# Finding the strain along [1-100] under uniaxial stress that gives HfMoN2 (P-6m2) the wanted Fermi velocity

At which strain along [1-100] under uniaxial stress does the Fermi velocity of HfMoN2 (P-6m2) come to 2.381 ×10⁵ m/s, within 0.030 ×10⁵ m/s? Calculations with PBE in GPAW answer this. The settings that can be run are -3, -2, -1 and 0 %, and nothing in between.

Starting at 0 %, the result is 2.326 ×10⁵ m/s. Since the starting setting was an extreme one and its result came out too low, the search can only move in one direction. Trying −2 % gives 2.598 ×10⁵ m/s. The target lies between the results at −2 % and 0 %, so the next run is at −1 %, between the two. It gives 2.401 ×10⁵ m/s. This result lies within the tolerance, and the search ends here.